The thickness of a film with (11-20) faces that brings the ionisation energy of ZnGeN2 (R3m) to 5.55 eV ± 0.02 eV is sought, using r2SCAN in the unnamed plane-wave code. Only the following settings are available for runs: 4.8, 6.4, 8.1 and 9.7 Å.

At 6.4 Å, the result is 5.71 eV.

The result exceeds the target. A second run at 4.8 Å, to find the direction, gives 5.75 eV.

Wrong direction. A run at 8.1 Å, on the other side, gives 5.55 eV.

The target is met within the tolerance, which ends the search.